The aim is to find the share of Ni replaced by Pd that brings the lattice parameter a of FeNi5Pt2 (P4/mmm) to 5.2598 Å, within 0.0090 Å. This is done by a sequence of calculations with EAM in LAMMPS. The settings open to calculation are restricted to 0, 5, 10 and 20 %.

The starting point is 5 %, for which 5.1034 Å is found.

This falls short of the target, but one run alone does not reveal how the value responds to the setting. A second run at 10 % gives 5.1365 Å.

The last step went in the right direction but not far enough, so the next run is made at 20 %. It gives 5.2553 Å.

With this result the target of 5.2598 Å is reached within the tolerance, and the search is ended.